**Effective electron mass screening across crystals of space group R3m**

The aim is to find, among 13 crystals of space group R3m, one with an effective electron mass of 0.16 mₑ (tolerance 0.03 mₑ). Each candidate is calculated in turn with PBE in VASP 6.6.1. For reference, here is the band gap of every candidate, taken from earlier calculations:

\begin{tabular}{lr}
\hline
candidate & band gap (eV) \\
\hline
MgZn3SeS3 & 1.581 \\
SrTiSnPbO6 & 2.821 \\
Al3Ga2As2P3 & 1.197 \\
Mg2Zn3Te4Se & 0.613 \\
SrCaBr2Cl2 & 4.565 \\
CsTlPtBr3Cl3 & 1.604 \\
Sc2Zn2CdO6 & 1.283 \\
Mg4Te2SeS & 1.555 \\
GaAlN2 & 2.524 \\
Mg6HgTe7 & 0.809 \\
HfSi2GeO8 & 3.826 \\
Zn3CdSe4 & 0.728 \\
AlGa3InN5 & 0.792 \\
\hline
\end{tabular}

In crystals of space group R3m, the band gap and effective electron mass have mostly moved together in earlier results: a larger band gap, a larger effective electron mass. That is used to pick the next candidate.

Starting with GaAlN2, the effective electron mass comes out as 0.22 mₑ.

Above target, so the next candidate has a smaller band gap: CsTlPtBr3Cl3 at 1.604 eV. It gives 0.75 mₑ.

The result for CsTlPtBr3Cl3 moved away from the target, against the rule of thumb, so band gap is not the only factor. Since the value is too high, a smaller band gap is needed. Mg2Zn3Te4Se, with 0.613 eV, gives 0.11 mₑ.

Linear estimate from the last two points: band gap about 0.690 eV. Nearest candidate left: Zn3CdSe4 at 0.728 eV. Result: 0.08 mₑ.

Contrary to the rule of thumb, Zn3CdSe4 lands further from the target, so more than band gap matters. Since the value is too low, a larger band gap is needed. Al3Ga2As2P3, with 1.197 eV, gives 0.12 mₑ.

A linear estimate through the last two runs gives about 1.666 eV in band gap. The closest candidate not yet run is MgZn3SeS3, at 1.581 eV. It gives 0.17 mₑ.

That is close enough to 0.16 mₑ to be within the tolerance, so this crystal is the one sought.